Searching among crystals of space group I4/mmm for a prescribed Young's modulus

Among 16 crystals of space group I4/mmm, the aim is a Young's modulus of 232.1 GPa (tolerance 10.0 GPa). Candidates are calculated one by one using MACE-MPA-0 in MACE 0.3.16. Earlier calculations give the mean nearest-neighbour distance of each candidate:

| candidate | mean nearest-neighbour distance (Å) |
|---|---|
| FeCo2Pt2 | 2.526 |
| Sr3Al2O6 | 2.052 |
| GaPb2 | 3.216 |
| YAlIn2N4 | 2.170 |
| In4Ag3 | 3.047 |
| V7Co | 2.548 |
| GaNi7P2 | 2.301 |
| PtBi2 | 2.995 |
| CuPdSn | 2.677 |
| HfTi2N3 | 2.098 |
| Hf2CrCN2 | 2.168 |
| Co4Ni3 | 2.477 |
| Ti4CdP4S | 2.428 |
| Cs5Sr2As3 | 3.558 |
| Zn3N2 | 2.003 |
| Mn3Cd2O5 | 2.271 |

Guided by earlier results for crystals of space group I4/mmm, in which the Young's modulus is mostly lower where the mean nearest-neighbour distance is larger, the search proceeds accordingly. We start with In4Ag3, which gives 16.5 GPa. Since the value lies below the target, we choose Hf2CrCN2, a crystal with a smaller mean nearest-neighbour distance (2.168 Å). It returns 324.4 GPa. Linear estimation gives a mean nearest-neighbour distance of about 2.432 Å for the target. Among the candidates left, Ti4CdP4S lies nearest at 2.428 Å, and its result is 54.0 GPa. A linear estimate from the last two results places the target near a mean nearest-neighbour distance of 2.257 Å. The closest remaining candidate, Mn3Cd2O5 at 2.271 Å, yields 143.2 GPa. This is too low, so a crystal with a smaller mean nearest-neighbour distance follows: YAlIn2N4, with 2.170 Å. It gives 239.0 GPa. This crystal meets the target of 232.1 GPa within the tolerance, so the search stops here.